We vary the biaxial strain in the (100) plane for Sr2TiRuO6 (P4/mmm). The goal is a strain normal to the plane of 1.0 %, within 0.2 %. The calculations use PET-OMat-S in UPET. Only a fixed set of settings is available. These are -2.4, -1.2, +1.2 and +2.4 %.

The first run is at +2.4 %. It gives -1.7 %.

Our value is too low. It is known that a crystal that is stretched in a plane usually gets thinner across it. This points to -1.2 % as the next setting. With -1.2 %, the value is 0.9 %.

The tolerance is met. The search took two runs in total.